Aim of this series: pick out, from 10 crystals that contain tellurium, a crystal with an effective hole mass of 0.45 mₑ within 0.05 mₑ, calculating one candidate at a time with HSE06 in VASP 6.6.1. Before these runs, the structures had been relaxed using r2SCAN.

Earlier calculations had given the band gap for every candidate. These values are listed below.

| candidate | band gap (eV) |
|---|---|
| CaCu2GeTe4 (I-4) | 0.74 |
| CdCu2GeTe4 (I-4) | 0.47 |
| Pb4TeSO10 (Cm) | 2.86 |
| Al2TeC (I-42d) | 1.41 |
| SrCa2Te3 (P-3m1) | 2.37 |
| SrMgTe2 (R-3m) | 2.46 |
| Zn3Te2Se (Imm2) | 2.05 |
| Pb2TeO5 (C2/m) | 2.73 |
| Mg3Hg2Te5 (I-4m2) | 1.40 |
| MgCu2GeTe4 (I-4) | 0.67 |

Among crystals that contain tellurium, a larger band gap had mostly gone with a larger effective hole mass in earlier results. The search was steered by this.

A first calculation on Pb4TeSO10 gave an effective hole mass of 1.50 mₑ. To bring the value down toward the target, a smaller band gap was tried: CaCu2GeTe4, at 0.74 eV, which gave 0.31 mₑ. Result too low. Moved to a larger band gap with Mg3Hg2Te5 (1.40 eV): 0.33 mₑ. Below target, so the search went to Al2TeC, whose band gap of 1.41 eV is larger. Result: 0.42 mₑ. Its result lay within the tolerance, so this was the crystal looked for. The search ended after four runs.